## Which biaxial strain in the (001) plane gives Ga2Au (antifluorite) the wanted electron mean free path at 300 K

The goal is to find the biaxial strain in the (001) plane at which the electron mean free path at 300 K of Ga2Au (antifluorite) comes to 11.11 nm, give or take 0.04 nm. The tool for this is r2SCAN, run in the unnamed code. Runs were possible at a fixed set of values, namely -1.5, 0, +1.5 and +3 %.

The search begins at 0 %, which gives 11.03 nm. That is too low. A single run does not show which way to go, so a second run follows at +3 %. It gives 10.37 nm. The change went the wrong way. The next run reverses course to -1.5 %. It returns 11.23 nm. The search ends without a match. Settings -1.5 % and 0 % are neighbours, and the target of 11.11 nm lies between their results. Neither result is within the tolerance, though. The closer of the two is 0 %, at 11.03 nm. A straight line between them would reach the target at about -0.6 %.